At which biaxial strain in the (0001) plane does the density of ZnBeS2 (R3m) reach 3.257 g/cm³, within 0.008 g/cm³? Calculations with MACE-MPA-0 in MACE 0.3.16 answer this. Each candidate setting must come from this list: -1.6, -0.8, 0, +0.8 and +1.6 %.

At 0 %, the calculation returns 3.318 g/cm³. So far the result is too high, and physics points the way: stretching a crystal usually lowers its density. The search therefore tries +0.8 % and obtains 3.278 g/cm³. We continue in the same direction to +1.6 % and obtain 3.239 g/cm³. The target of 3.257 g/cm³ falls in the gap between neighbouring settings +0.8 % and +1.6 %, and both results miss it by more than the tolerance. The search therefore settles on the nearer one, +1.6 %, with 3.239 g/cm³, and notes that a straight line between the two results meets the target at about +1.23 %.